Here is the search for a maximum zone-centre phonon frequency without LO shift of 316.14 cm⁻¹, within 20.00 cm⁻¹, among 12 crystals of space group P-3m1. Each candidate was calculated in turn with PBE in Quantum ESPRESSO. Earlier calculations already give the mean nearest-neighbour distance of every candidate, listed below.

<table>
<tr><th>candidate</th><th>mean nearest-neighbour distance (Å)</th></tr>
<tr><td>CaCd2P2</td><td>2.7077</td></tr>
<tr><td>Li2HfN2</td><td>2.1067</td></tr>
<tr><td>In2O3</td><td>2.1725</td></tr>
<tr><td>CaCd2Sb2</td><td>2.9783</td></tr>
<tr><td>MgBe2P2</td><td>2.3020</td></tr>
<tr><td>Rb2PdC2</td><td>2.1894</td></tr>
<tr><td>CaCd2As2</td><td>2.8090</td></tr>
<tr><td>CdSn2S3</td><td>2.8491</td></tr>
<tr><td>CsTlI2</td><td>3.6817</td></tr>
<tr><td>Sc2GaInSe6</td><td>2.6678</td></tr>
<tr><td>Ti3CN2</td><td>2.1270</td></tr>
<tr><td>Sc2InN3</td><td>2.2697</td></tr>
</table>

For crystals of space group P-3m1, previous results suggest that the mean nearest-neighbour distance and the maximum zone-centre phonon frequency without LO shift mostly move in opposite directions. Candidates with a larger mean nearest-neighbour distance should therefore have a lower maximum zone-centre phonon frequency without LO shift, and I chose on that basis. First up was CsTlI2, with a result of 64.11 cm⁻¹. The value was below the target. Going to a smaller mean nearest-neighbour distance meant CaCd2Sb2, at 2.9783 Å, which gave 156.01 cm⁻¹. That is too low, so the next candidate needed a smaller mean nearest-neighbour distance: CaCd2As2, with 2.8090 Å. It gave 176.16 cm⁻¹. With the result too low, Sc2GaInSe6 came next because of its smaller mean nearest-neighbour distance (2.6678 Å). It gave 307.44 cm⁻¹. This one fits, and the search ended after four runs.